### Finding the shear strain between [001] and [110] that gives La2In8Rh (P4/mmm) a wanted mean nearest-neighbour distance

The task: find the shear strain between [001] and [110] at which La2In8Rh (P4/mmm) has a mean nearest-neighbour distance of 3.032 Å, to within 0.001 Å. Each run is a PBEsol calculation in VASP 6.6.1. Keep in mind that runs can be done at 0, +0.75, +1.5 and +2.25 % and nowhere in between.

The search begins at +0.75 %, which gives 3.042 Å. Too high. To learn which way to move, we run a second time at +1.5 % and get 3.037 Å. Draw a straight line through the last two results: it hits the target near +2.25 %. The nearest setting we can use is +2.25 %, and it gives 3.031 Å. That is close enough to the target of 3.032 Å, and we are done after three runs.

The runs described above appear below in the same order as they were made.

```
strain (%)	mean nearest-neighbour distance (Å)
0.75	3.042
1.5	3.037
2.25	3.031
```